## Screening crystals that contain chlorine for a target minimum direct gap

One at a time, candidates from 12 crystals that contain chlorine are calculated with HSE06 in PySCF, until one shows a minimum direct gap of 6.68 eV within 0.10 eV. The crystal structures had been relaxed with r2SCAN before these calculations.

The table below gives the mean atomic mass of every candidate, which is known in advance.

| candidate | structure | mean atomic mass (u) |
|---|---|---|
| KClO3 | R3m | 25 |
| K2PdCl4 | P4/mmm | 47 |
| RbCl | rock salt | 60 |
| BiCl3 | P6_3/m | 79 |
| LaCl3 | P6_3/m | 61 |
| CsClO3 | R3m | 43 |
| LiCl | rock salt | 21 |
| KCl | rock salt | 37 |
| SrCl2 | Pnnm | 53 |
| RbClO3 | R3m | 34 |
| MgCl2 | Pnnm | 32 |
| CaCl2 | Pnnm | 37 |

Earlier results for crystals that contain chlorine show that those with a higher mean atomic mass mostly have a smaller minimum direct gap. This guides the choice of the next candidate.

The first candidate is K2PdCl4, with a minimum direct gap of 2.85 eV.

Too low, so LiCl is tried next, with a lower mean atomic mass of 21 u. Its result is 7.74 eV.

A linear estimate places the target at a mean atomic mass of about 27 u. The nearest candidate still available is KClO3, with 25 u, and its result is 6.69 eV.

That matches the target of 6.68 eV, and the search stops with this crystal.